At which biaxial strain in the (100) plane does the mean nearest-neighbour distance of TiWMo2Te8 (Cm) come to 2.7414 Å, within 0.0005 Å? This is determined from rev-vdW-DF2 calculations carried out in VASP. Within the present scheme, calculations are possible exclusively at 0, +0.5, +1 and +1.5 %.

A first calculation at 0 % gives 2.7385 Å. The current value is too low. It is known that stretching a crystal usually moves its atoms apart. The search therefore moves to +1 %, which yields 2.7444 Å. A linear estimate from the last two runs gives about +0.49 %. Since +0.5 % is the nearest available setting, it is used next, yielding 2.7414 Å. Since this is within the tolerance, the search terminates here, having required three runs.